At which biaxial strain in the (0001) plane does the mean nearest-neighbour distance of NiIBr (R3m) come to 2.5866 Å, within 0.0030 Å? Calculations with MACE-MPA-0+D3(BJ) in MACE 0.3.16 answer this. Calculations can be carried out for -1.5, 0, +1.5 and +3 % only, and at no other setting.

At 0 %, the first result is 2.6037 Å. The current value is too high. Since stretching a crystal usually moves its atoms apart, the next run uses −1.5 %. It gives 2.5863 Å. This satisfies the tolerance, so no further runs are needed. Total: two runs.